The aim is to find the number of layers at which BN (Fmm2) has a minimum direct gap of 5.53 eV, within 0.03 eV. Method: HSE06@PBE in GPAW 26.7.0. Before these calculations, each structure was relaxed with rev-vdW-DF2. The available settings are 1, 2, 3 and 4 layers, and no others can be run.

At 4 layers the result is 5.44 eV.
Starting at the extreme setting left a value that is too low. Every remaining setting lies on one side. The next run uses 3 layers and gives 5.55 eV.
This is within the tolerance of the target, so the search ends.